Choosing the biaxial strain in the (100) plane for a wanted volume per atom of CdP2 (Pna2_1)

The volume per atom of CdP2 (Pna2_1) should come to 23.11 Å³, within 0.04 Å³. Runs with PBEsol in VASP search for the biaxial strain in the (100) plane that gives it. Calculations can be done at -1, 0, +1 and +2 % and at no other settings.

At 0 %, the first run gives 22.87 Å³. The current result is too low. This points to +2 %, because stretching a crystal usually gives it more volume, and the run at +2 % gives 23.37 Å³. From the last two runs, a straight line points to about +1.0 %. Running at the nearest setting, +1 %, gives 23.12 Å³. That is close enough to the target of 23.11 Å³, and the search stops after three runs.

Below are all runs from this page, in the order they were made.

| strain (%) | volume per atom (Å³) |
|---|---|
| 0 | 22.87 |
| 2 | 23.37 |
| 1 | 23.12 |